Mean nearest-neighbour distance of Cd2HgS3 (P3m1) as a function of share of S replaced by Se

For Cd2HgS3 (P3m1), the mean nearest-neighbour distance depends on the share of S replaced by Se. This search finds the share of S replaced by Se that gives a mean nearest-neighbour distance of 2.5855 Å, within 0.0040 Å. The calculations are done with PBE in VASP. The available settings are limited to 0, 16.7, 66.7, 83.3 and 100 %.

The starting setting is 0 %. The calculated value there is 2.5759 Å. An extreme setting was used first. Its result is too low. This leaves the settings on one side only. The workflow selects 66.7 % from them and obtains 2.6355 Å. A linear estimate from the last two runs puts the target near 11 %. The closest setting that can be used is 16.7 %. It gives 2.5857 Å. The target of 2.5855 Å is reached within the tolerance. The search stops after three runs.

All runs from this workflow are collected in the following table. They appear in the order of execution.

```
share replaced (%)	mean nearest-neighbour distance (Å)
0	2.5759
66.7	2.6355
16.7	2.5857
```